### A crystal with the wanted density among crystals that contain silicon

You want to know which of 10 crystals that contain silicon comes to a density of 3.920 g/cm³, give or take 0.100 g/cm³. I work through them one at a time with PBEsol in CP2K 2026.2.

I start from the known mean atomic mass of the candidates, listed here.

| candidate | structure | mean atomic mass (u) |
|---|---|---|
| ZrHf2SiO8 | Pmm2 | 50 |
| WMoSi3Ge | P4mm | 73 |
| Zr3HfSi2Ge2 | Pm | 82 |
| TaSi2 | Fddd | 79 |
| Co2PtSi6 | P-3m1 | 53 |
| SiSbAsO7 | P6_3 | 34 |
| HfNi2PtSi4 | Pm | 75 |
| LiNi2Si | Heusler | 38 |
| RuSi2 | P6/mmm | 52 |
| Au3SiSn3 | Cm | 139 |

The choice follows a trend from earlier results for crystals that contain silicon: a higher mean atomic mass mostly comes with a higher density.

1. The first candidate is HfNi2PtSi4, with a density of 8.708 g/cm³.
2. Since the result lies above the target, I pick SiSbAsO7, whose mean atomic mass is lower at 34 u. It gives 3.968 g/cm³.

It falls within the tolerance, so this crystal is the one, found after two runs.